### Minimum direct gap of Li3PO4 (Pmn2_1) as a function of strain along [001] under uniaxial stress

The strain along [001] under uniaxial stress required for Li3PO4 (Pmn2_1) to have a minimum direct gap of 5.796 eV, within a tolerance of 0.008 eV, is found through a series of PBEsol calculations in GPAW 26.7.0. The calculations start from structures that had already been relaxed with PBE. Calculations are available only at the settings 0, +0.8, +1.6 and +2.4 %.

At +1.6 %, the initial run gives 5.823 eV.

This value is too high, and a single run does not show which direction to take, so a second run is made at +2.4 %. It gives 5.781 eV. No available setting meets the target within the tolerance. The target of 5.796 eV lies between the results for the neighbouring settings +1.6 % and +2.4 %, but neither result is close enough. The nearest is +2.4 %, with 5.781 eV, and a linear interpolation between the two reaches the target at about +2.11 %.